## Finding a crystal with a set minimum optical phonon frequency among crystals of space group P3m1

Candidates: 11 crystals of space group P3m1. Target minimum optical phonon frequency: 80.3 cm⁻¹, within 4.0 cm⁻¹. Method: PBEsol in VASP 6.6.1, one candidate at a time. Each candidate has a bulk modulus from earlier calculations. These are listed below.

| candidate | bulk modulus (GPa) |
|---|---|
| YScIn2N4 | 117.8 |
| Si5Sn | 79.1 |
| MgCd2AsP | 63.6 |
| Sc2CS | 83.4 |
| Al2GaP2N | 103.2 |
| Al2Ga4Sb3As3 | 59.7 |
| MgSnN2 | 122.8 |
| Zn3Te2Se | 54.0 |
| TaNbSi | 172.0 |
| Y2AlInN4 | 129.3 |
| YScInN3 | 186.5 |

For crystals of space group P3m1, bulk modulus and minimum optical phonon frequency tend to rise together. Earlier results show a higher bulk modulus mostly paired with a higher minimum optical phonon frequency. This steers the choice.

Candidate one is TaNbSi. Result: 138.8 cm⁻¹.

The value lies above the target. A candidate with a lower bulk modulus is needed. Al2GaP2N, at 103.2 GPa, gives 79.8 cm⁻¹.

This crystal fits the requirement. No further candidates are needed.